A crystal with a chosen transverse speed of sound among crystals of space group I-42m

The task is to find which of 14 crystals of space group I-42m has a transverse speed of sound of 5.59 km/s, within 0.10 km/s. The transverse speed of sound is calculated for one candidate at a time, with PBEsol in GPAW. The mean atomic mass of every candidate is already known. It is listed below.

| candidate | mean atomic mass (u) |
|---|---|
| In2CdSiAs4 | 84 |
| GaInTl2Se4 | 114 |
| Al4Sb3As | 69 |
| Mg2AlAgSe4 | 62 |
| AlInTl2Se4 | 108 |
| Al4SbAs2P | 51 |
| Al4CN2O | 20 |
| CdAg2SiS4 | 61 |
| Si7Sn | 39 |
| K2GaInSe4 | 72 |
| Mg2AlCuSe4 | 57 |
| Mg2InCuS4 | 44 |
| Ga2CdSiAs4 | 72 |
| Al4AsP3 | 34 |

Earlier results for crystals of space group I-42m show a trend. Those with a higher mean atomic mass mostly have a lower transverse speed of sound. This guides the choice. The rule applies only to crystals of space group I-42m. The opening candidate is K2GaInSe4, with a result of 1.80 km/s. Too low. The next pick is Al4CN2O, whose mean atomic mass is lower, at 20 u. The result is 5.59 km/s. This is the crystal sought. The search is complete.